At which biaxial strain in the (001) plane does HfSiO4 (I4_1/amd) have a strain normal to the plane of 0.309 %? We accept a deviation of 0.060 %. The calculations use r2SCAN in VASP 6.6.1. Pick the setting from this list: -1, -0.5, +0.5 and +1 %. Other values cannot be run.

First we calculate at +1 %. This gives -0.600 %.

With +0.5 % we get -0.306 %. We chose this setting because the last value was too low and a crystal that is stretched in a plane usually gets thinner across it.

A straight line through the last two points crosses the target near -0.55 %. The closest setting we can run is -0.5 %. It gives 0.320 %.

We are close enough to 0.309 % now, so we stop. In total we made three runs.